# Which biaxial strain in the (001) plane gives Al2InAsP2 (I-4m2) the strain normal to the plane I want

I wanted the biaxial strain in the (001) plane at which Al2InAsP2 (I-4m2) has a strain normal to the plane of −3.416 %, to within 0.300 %. To find it, I ran PET-OMAD-S in UPET. The only settings available for runs are -3, -1.5, +1.5 and +3 %.

First run: −3 %, result 3.228 %.

The result so far is too high. Since a crystal that is stretched in a plane usually gets thinner across it, I moved to +1.5 %, which gives −1.655 %.

From a linear estimate over the last two runs, the target should be near +3.1 %. The nearest setting I can use is +3 %: −3.332 %.

This meets the target of −3.416 % within the tolerance, and I stopped after three runs.